Search among crystals of space group P-6m2 for a given mean nearest-neighbour distance

Sought among 10 crystals of space group P-6m2: a mean nearest-neighbour distance of 1.5782 Å, within 0.0400 Å. Candidates are calculated one at a time with r2SCAN+D3(BJ) in VASP 6.6.1. The candidates with their known mean atomic mass:

```
candidate  mean atomic mass (u)
Al2SeS                       41
ZnSnN2                       53
TaInSe4                     102
MgSnN2                       43
GaTlS2                       85
ZnGeN2                       42
Ga2SeS                       63
ScB5N6                       15
InB7N8                       19
In2SeS                       85
```

Among crystals of space group P-6m2, those with a higher mean atomic mass have mostly had a larger mean nearest-neighbour distance in earlier results, which guides the search.

Starting with Ga2SeS: mean nearest-neighbour distance 2.3907 Å. The result is too high, which points to a lower mean atomic mass. The next candidate is therefore ScB5N6, with a mean atomic mass of 15 u, and it gives 1.5839 Å. Close enough to 1.5782 Å, so this is the crystal sought.